Crystals that contain tin screened by maximum zone-centre phonon frequency without LO shift

Calculations with SevenNet-0+D3(BJ) in SevenNet 0.13.0 are used to find which of 13 crystals that contain tin has a maximum zone-centre phonon frequency without LO shift of 741.2 cm⁻¹. Candidates are taken one by one, and a deviation of up to 20.0 cm⁻¹ is accepted.

The table below gives the mean nearest-neighbour distance of every candidate, taken from earlier calculations.

```
candidate,structure,mean nearest-neighbour distance (Å)
KScSn2O6,Amm2,2.101
SiSnCO6,P2,1.527
TiSnS4,P3m1,2.496
Ti2SnPb3O9,Cmmm,2.119
SnSiO4,R-3m,1.737
CaHf2SnO6,Amm2,2.070
Si6SnC7,R3m,1.900
Al4SiSnO10,Amm2,1.833
Ga4SiSnO10,Amm2,1.880
Cd4SiSnO8,F-43m,1.956
Mg4Hf2SiSnN8,P1,1.964
TiSnN2Cl2,Pmm2,2.218
In4SiSnO10,Amm2,1.982
```

The search relies on a trend seen in earlier results for crystals that contain tin. Those with a larger mean nearest-neighbour distance mostly have a lower maximum zone-centre phonon frequency without LO shift.

1. TiSnS4 is calculated first. The result is 340.0 cm⁻¹.
2. That is too low, so the next candidate has a smaller mean nearest-neighbour distance: CaHf2SnO6, with 2.070 Å. It gives 761.6 cm⁻¹.
3. A straight line through the last two results puts the target at a mean nearest-neighbour distance of about 2.091 Å. Of the remaining candidates, KScSn2O6 comes nearest, with 2.101 Å, and gives 753.0 cm⁻¹.

This is the crystal the search was aiming for.